Our task is to locate the pressure that brings the lattice parameter c of Mg3Cd3Sb4 (P-42m) to 6.40 Å, within 0.03 Å, by means of PET-MAD-S 1.6 calculations in UPET. Only the settings 0, 1.5, 3 and 6 GPa may be used for runs. Intermediate values are not accessible.

A first calculation at 0 GPa gives a value of 6.64 Å.

We know from physics that pressure usually shortens the lattice parameters. With the present value too high, the appropriate next setting is 1.5 GPa, and the calculation there gives 6.56 Å.

The change was in the right sense but too small. The next run is therefore made further on, at 6 GPa, and gives 6.34 Å.

The runs at 1.5 GPa and 6 GPa bracket the target. A calculation at 3 GPa, between these two, gives 6.48 Å.

The search ends without a suitable setting. The results for 3 GPa and 6 GPa, which are adjacent settings, lie on either side of 6.40 Å, yet neither is within the tolerance. Of the two, 6 GPa comes closest, giving 6.34 Å. Interpolating linearly between them, one would reach the target at about 4.7 GPa.